We seek, among 10 crystals that contain cobalt, a crystal whose density equals 8.00 g/cm³ to within 0.10 g/cm³. Each candidate is computed in turn with PBE in the unnamed plane-wave code.

Each candidate's mean atomic mass, available beforehand, is tabulated below.

| candidate | mean atomic mass (u) |
|---|---|
| MnFe3CoNi3 (P-4m2) | 57.19 |
| FeCoNi2 (F-43m) | 58.04 |
| MnFeCo (I4mm) | 56.57 |
| Co2NiCu3Ir2 (P2) | 93.95 |
| TiCo2Mo (Heusler) | 65.42 |
| NbCo (CsCl type) | 75.92 |
| AlFe2Co (P4/mmm) | 49.40 |
| Mn2CoNi12Pt (I4/mmm) | 66.76 |
| La2TiCoO6 (Fm-3m) | 48.06 |
| CoH (rock salt) | 29.97 |

Earlier results for crystals that contain cobalt indicate that those with a higher mean atomic mass mostly have a higher density, which is used to guide the search.

First in line is CoH, with a density of 7.84 g/cm³. Next is La2TiCoO6, whose mean atomic mass of 48.06 u is higher. Its result is 6.56 g/cm³. For La2TiCoO6, the value departs from the target despite the guidance from mean atomic mass. Other factors evidently matter, and the search goes on. A higher mean atomic mass is needed, and TiCo2Mo (65.42 u) is calculated next, returning 8.05 g/cm³. This identifies the crystal sought, which concludes the search.